Biaxial strain in the (10-10) plane and the volume per atom of SiPbC2 (P3m1)

The task for SiPbC2 (P3m1) is to find the biaxial strain in the (10-10) plane that brings its volume per atom to 14.302 Å³, within 0.020 Å³, using PW91 calculations in SIESTA. Runs can be done at -1.5, -1, -0.5 and 0 % only.

The search starts at 0 %, which gives 14.654 Å³. With the value too high and the fact that stretching a crystal usually gives it more volume, -0.5 % is the next setting to run. It yields 14.539 Å³. Drawing a straight line through the two latest results puts the target at about -1.53 %, so -1.5 % is used as the nearest available setting. Result: 14.311 Å³. That is within tolerance, so the search stops here.